We search 10 films that contain cobalt for a work function of 4.726 eV, allowing 0.060 eV. The work function of each candidate is computed separately with LDA in CP2K. The table lists the mean nearest-neighbour distance for each candidate, taken from earlier calculations.

| candidate | crystal structure | film | mean nearest-neighbour distance (Å) |
|---|---|---|---|
| CoSn2(101) | – | 8 Å, Sn at the surface | 2.5624 |
| CoNi2Si6(100) | Immm | 7.5 Å | 2.2828 |
| Co2SiSn3(101) | – | 8 Å, Si at the surface | 2.4273 |
| ScCo2Sn3(101) | – | 8 Å, Sc at the surface | 2.5260 |
| ZnCo2Ge(110) | Heusler | 6.0 Å | 2.3822 |
| La2GaCo2Si(100) | – | 8 Å, Ga at the surface | 2.4377 |
| La2Co2SiSn(100) | – | 8 Å, Sn at the surface | 2.4720 |
| ZrCo2Si2(100) | I4/mmm | 3.7 Å | 2.2860 |
| CoSn(10-10) | P6/mmm | 6.0 Å | 2.4857 |
| Co2Sn3Bi(101) | – | 8 Å, Bi at the surface | 2.5816 |

Among films that contain cobalt, a larger mean nearest-neighbour distance has mostly gone with a smaller work function in earlier results, and the search uses this as a guide.

The first result, for CoSn(10-10), is 4.531 eV. Since the value is below the target, we turn to La2Co2SiSn(100), with a smaller mean nearest-neighbour distance of 2.4720 Å. It returns 3.491 eV. The result for La2Co2SiSn(100) moved away from the target, against the rule of thumb, so the mean nearest-neighbour distance is not all that counts. The search continues. To raise the value, the next candidate has a smaller mean nearest-neighbour distance. This is CoNi2Si6(100) at 2.2828 Å, giving 5.096 eV. Too high. The next choice is ZnCo2Ge(110), whose mean nearest-neighbour distance of 2.3822 Å is larger, and its result is 5.006 eV. To bring the value down, the next candidate has a larger mean nearest-neighbour distance. This is Co2SiSn3(101) at 2.4273 Å, giving 4.767 eV. With this, the crystal that was looked for is found.